We searched 11 crystals of space group Pm for an estimated Vickers hardness of 5.0 GPa within 0.2 GPa, calculating one candidate at a time with PET-MAD-S 1.6 in UPET. From earlier calculations, the candidates have the following bulk moduli:

```
candidate       bulk modulus (GPa)
Si5Ge7                          74
Al2Ga3In2BP8                    81
Al7GaP8                         81
In6SbAs5                        53
Al3GaSb2As2                     58
Ga2In2Sb3As                     48
Al4Ga2In2As5N3                  90
GaIn3N4                        149
Si5Sn7                          54
Si3Ge2SnN8                     173
Ga2In2SbAs2P                    57
```

Earlier results for crystals of space group Pm show that those with a higher bulk modulus mostly have a higher estimated Vickers hardness, which guides the choice.

First up is Ga2In2Sb3As: 3.8 GPa. Too low. Next is Al3GaSb2As2, with the higher bulk modulus of 58 GPa, giving 5.0 GPa. The result is within tolerance, so this is the crystal sought, and the search ends after two runs.